Which of 10 crystals of four elements has a transverse speed of sound of 4.144 km/s, within 0.100 km/s? The transverse speed of sound is calculated for one candidate at a time, with PBE in Quantum ESPRESSO 7.5.

The following table lists the candidates with their mean atomic mass, known beforehand.

```
candidate    structure  mean atomic mass (u)
Zn3Si2GeN6        P31m                    34
LiCdPO4            I-4                    31
Cs2Rb2PCl         R-3m                    84
CsRbClF           P4mm                    68
Ba2NbAlO6        Fm-3m                    49
TiSnPb2O6         P4mm                    68
AlB2PN2           P3m1                    18
Zr4Co4BiSb3      P-43m                    98
CdHgSeS           Pmm2                   106
RbKLa2Te4         C2/m                   114
```

Earlier results for crystals of four elements show a trend. Those with a higher mean atomic mass mostly have a lower transverse speed of sound. We use this to guide the choice.

1. For CdHgSeS, the first candidate, the calculated transverse speed of sound is 1.554 km/s.
2. The result is below the target. The next choice is Ba2NbAlO6, with a lower mean atomic mass of 49 u. It gives 3.845 km/s.
3. Joining the last two results by a straight line points to a mean atomic mass near 42 u. Zn3Si2GeN6 is nearest among those left, with 34 u, and gives 4.101 km/s.

This is the crystal we were looking for. No more candidates are needed.